This entry searches 16 crystals of space group Pmmn for one with a formation energy of −2.620 eV/atom, within 0.100 eV/atom. Each candidate is calculated in turn with PBE in CP2K.

For each candidate, the volume per atom is known from earlier calculations:

| candidate | volume per atom (Å³) |
|---|---|
| CaTi2O5 | 13.5 |
| HfTaN2 | 11.1 |
| NiSi | 11.8 |
| TaNbP2 | 16.2 |
| Ru3Sb | 15.6 |
| InSb | 28.6 |
| HfNbN2 | 11.2 |
| CaCdF4 | 14.0 |
| Nb2O5 | 14.5 |
| CaMgF4 | 12.4 |
| Ag3Sn | 19.8 |
| TiNb | 17.9 |
| ZrVN2 | 10.3 |
| Pd4SiGe | 15.0 |
| PtIr3 | 14.7 |
| Ta2O5 | 13.9 |

Among crystals of space group Pmmn, a larger volume per atom has mostly gone with a higher formation energy in earlier results. That is a useful guide for picking the next candidate. A first calculation for Ta2O5 yields a formation energy of −2.917 eV/atom. Too low. Moving to a larger volume per atom, the next choice is Pd4SiGe (15.0 Å³), which yields −0.391 eV/atom. A straight line through the last two results puts the target at a volume per atom of about 14.0 Å³. Of the candidates left, CaCdF4 comes nearest, at 14.0 Å³, and gives −3.044 eV/atom. To bring the value up, a crystal with a larger volume per atom is needed. PtIr3, with a volume per atom of 14.7 Å³, gives 0.054 eV/atom. That is too high, so the next candidate has a smaller volume per atom: Nb2O5, with 14.5 Å³. It gives −2.621 eV/atom. This crystal is within the tolerance, and the search is complete.